### Adjusting biaxial strain in the (001) plane to reach a target volume per atom for La2ScAlO6 (I4/m)

We sought the biaxial strain in the (001) plane at which the volume per atom of La2ScAlO6 (I4/m) reaches 12.365 Å³, within 0.030 Å³, using PBEsol calculations in VASP 6.6.1. Runs are available at 0, +1, +2 and +3 % and at no other settings.

At 0 %, the calculated value is 11.851 Å³. The current value is too low. As stretching a crystal usually gives it more volume, the appropriate next setting is +2 %, and this yields 12.182 Å³. From the last two runs, a linear estimate puts the target at approximately +3.1 %. At +3 %, the closest available setting, the value is 12.353 Å³. This meets the target within the tolerance, and the search is therefore complete.

For completeness, the calculations are collected in the following table in chronological order.

```
strain (%)  volume per atom (Å³)
0                         11.851
2                         12.182
3                         12.353
```